# Searching crystals of 5 elements for a target band gap

Using r2SCAN+D3(BJ)-ATM in the unnamed code, we look through 12 crystals of 5 elements one by one for a band gap of 1.2 eV, within 0.1 eV. Earlier calculations provide the formation energy for every candidate, shown here.

```
candidate       structure  formation energy (eV/atom)
As2SeSBrCl             Pm                       -0.42
Ga4Cu2P2Se3S           C2                       -0.57
Zn3CdSiSnO8           R3m                       -1.82
Zn3Al3SbAs2Se3         Cm                       -0.65
Mg3ZnSiSnO8           R3m                       -2.54
Y2AlGa2InN6            P1                       -1.08
In8Ge2Sb4SeS         Amm2                       -0.25
CuH12C4Br2N20        P4nc                       -0.03
BaCaHfSnO6            I-4                       -3.07
H2C6S2I2O             P-1                        0.02
CuH12C4N20F2         P4nc                       -0.13
KNaY4Cu2S8           Amm2                       -1.98
```

The choice is guided by earlier results for crystals of 5 elements, in which candidates with a higher formation energy mostly have a smaller band gap.

The search begins with CuH12C4N20F2, giving 1.6 eV.

This is above the target, so we move to a crystal with a higher formation energy, namely H2C6S2I2O (0.02 eV/atom), which gives 0.0 eV.

Too low, then, so we look for a lower formation energy and pick CuH12C4Br2N20 (-0.03 eV/atom). The result is 1.2 eV.

The result meets the target of 1.2 eV, so this is the crystal we wanted.